Search over share of As replaced by Sb for the volume per atom of GaAs (zinc blende)

At which share of As replaced by Sb does the volume per atom of GaAs (zinc blende) reach 29.971 Å³, within 0.300 Å³? Calculations with MACE-MPA-0 in MACE answer this. The data set covers 0, 25, 50, 75 and 100 % and no other settings.

The search begins at 75 %, with a result of 28.285 Å³. Too low. A single run gives no direction, so we try 100 %. The result is 29.837 Å³. That is within the tolerance. In total the search took two runs.